Using LDA in GPAW 26.7.0, I calculated the band gap for one candidate at a time, to find which of 15 crystals of space group Pm reaches 3.29 eV within 0.10 eV. Before these calculations, the structures were relaxed with PBEsol. The table below lists the mean atomic mass of each candidate, which was known beforehand:

| candidate | mean atomic mass (u) |
|---|---|
| Al3BiO6 | 39 |
| Na8Tl2Br2Cl3F5 | 48 |
| CoNi7Si3Ge | 52 |
| PdPt3SiGe3 | 117 |
| Ge2BiSb3Se8 | 97 |
| Zr3HfSe8 | 90 |
| Si2GeSnO8 | 31 |
| Pt4SiGe3 | 128 |
| TiNiSiGe | 52 |
| In2AsN | 80 |
| MgZnGe2O4 | 37 |
| Zr3HfS8 | 59 |
| GaAl3N4 | 26 |
| Pb6Te2Se3S | 147 |
| Zr3HfO8 | 48 |

In earlier results for crystals of space group Pm, the mean atomic masses and band gaps mostly move in opposite directions, a higher mean atomic mass going with a smaller band gap. I used this when choosing among the candidates.

I began with Al3BiO6, whose band gap came out as 1.02 eV. As the value was too low, I moved to GaAl3N4, whose mean atomic mass of 26 u is lower. It gave 3.61 eV. A straight line through the last two results puts the target at a mean atomic mass of about 28 u. Of the candidates left, Si2GeSnO8 comes nearest, at 31 u, and it gave 2.25 eV. I regret that the search ended without finding a crystal that meets the requirement. By the rule that guided it and by the results obtained, the mean atomic mass of the wanted crystal should fall between 26 u and 31 u. No untried candidate lies in that interval. Of all the crystals computed, GaAl3N4 came closest, with 3.61 eV.